We calculate the Fermi velocity of 8 crystals that contain hydrogen one after another, with PBEsol in FLEUR MaX-R8.1, until one lands within 0.3 ×10⁵ m/s of 1.7 ×10⁵ m/s. The geometries are those relaxed beforehand with r2SCAN.

The following list shows the mean atomic mass, known for all candidates.

| candidate | mean atomic mass (u) |
|---|---|
| LuH2 (fluorite) | 59 |
| ZnAgH2 (P4/mmm) | 44 |
| NbH (I4/mmm) | 47 |
| TiH2 (fluorite) | 17 |
| TiH2 (I4/mmm) | 17 |
| VH (rock salt) | 26 |
| HfH2 (I4/mmm) | 60 |
| LiCdH2 (P4/mmm) | 30 |

Earlier results for crystals that contain hydrogen show a trend: the mean atomic masses and Fermi velocities mostly rise together. This trend steers the choice of the next candidate.

The first calculation treats VH and yields 3.0 ×10⁵ m/s.

That is too high, so the next candidate has a lower mean atomic mass: TiH2 (fluorite), at 17 u. It gives 1.9 ×10⁵ m/s.

The result matches the target of 1.7 ×10⁵ m/s within the tolerance. This is the crystal the search looks for.